We determine the share of Ge replaced by Si at which TiNiGe (Pnma) attains a mean nearest-neighbour distance of 2.4213 Å to within 0.0030 Å, using SevenNet-l3i5 in SevenNet 0.13.0. Only the settings 0, 25, 50, 75 and 100 % are admissible for the calculations.

The first run, at 0 %, gives 2.4524 Å.

The opening run at the edge of the range produced a value that is too high. With one side excluded, the search continues at 25 %, which yields 2.4350 Å.

A straight line through the last two runs reaches the target at about 45 %. The nearest available setting, 50 %, gives 2.4223 Å.

The result is close enough to the target of 2.4213 Å, so no further runs are needed.